Finding the pressure that gives Zn3GaInO6 (R3m) the density I want

The aim is to locate the pressure for which the density of Zn3GaInO6 (R3m) comes to 6.324 g/cm³ within 0.020 g/cm³, using PBEsol in VASP. Runs are only possible at 0, 3, 6 and 12 GPa, so the answer has to come from one of those settings.

At 0 GPa, the first result is 6.096 g/cm³. The value so far is too low, and since pressure raises the density, the next setting to try is 6 GPa, which gives 6.311 g/cm³. This is close enough to the target of 6.324 g/cm³, and the search ends after two runs.